We search 14 crystals that contain oxygen for one with a shear modulus of 134.6 GPa, allowing 4.0 GPa either way. Each candidate is calculated on its own, with PET-MAD-S 1.6 in UPET. From earlier calculations we already know the volume per atom of each candidate. Here they are:

| candidate | structure | volume per atom (Å³) |
|---|---|---|
| TiGeO4 | Cmmm | 9.88 |
| In2O3 | R-3c | 12.74 |
| ZrGeO4 | I4_1/a | 10.46 |
| Ba2ZrSnO6 | P4/mmm | 14.49 |
| BaCaW2O8 | I-4 | 14.90 |
| ZrSiO | P4/nmm | 13.27 |
| PbTiO3 | cubic perovskite | 12.18 |
| HfWO4 | P4/mmm | 10.30 |
| IrWO6 | P4/mmm | 13.44 |
| SrMoGeO6 | P312 | 13.32 |
| InWO3 | cubic perovskite | 12.53 |
| LuNb4AgO12 | P-1 | 17.31 |
| WGeO4 | Cmmm | 10.20 |
| KTaO3 | cubic perovskite | 12.74 |

To choose well, we use what earlier results show for crystals that contain oxygen, namely that a larger volume per atom mostly comes with a lower shear modulus.

We begin with Ba2ZrSnO6, and the result is 101.3 GPa.

Too low. So we look for a smaller volume per atom and choose KTaO3, at 12.74 Å³. Its result is 117.8 GPa.

With a straight line through the last two results, the target should be at a volume per atom of about 10.96 Å³. Nearest to that among the rest is ZrGeO4, at 10.46 Å³, which gives 96.0 GPa.

This time the rule of thumb did not work: the result for ZrGeO4 moved away from the target. Other things besides the volume per atom matter, and the search goes on. We are below the target, which points to a smaller volume per atom. The next candidate is TiGeO4, with a volume per atom of 9.88 Å³, and it gives 133.3 GPa.

This crystal matches the target of 134.6 GPa, so we are done after four runs.